The thickness of a film with (100) faces at which the work function of GaSb (I-4m2) reaches 4.40 eV, within 0.02 eV, is determined from PBEsol calculations performed with GPAW 26.7.0. Runs could be performed at 8.2, 10.9, 13.6 and 16.4 Å only.

At 8.2 Å, a value of 4.57 eV is obtained. The value from the first run at an extreme setting was found to be too high, which left settings on one side only. 10.9 Å was taken next and gave 4.40 eV. The tolerance is therefore satisfied, and the search was completed after two runs.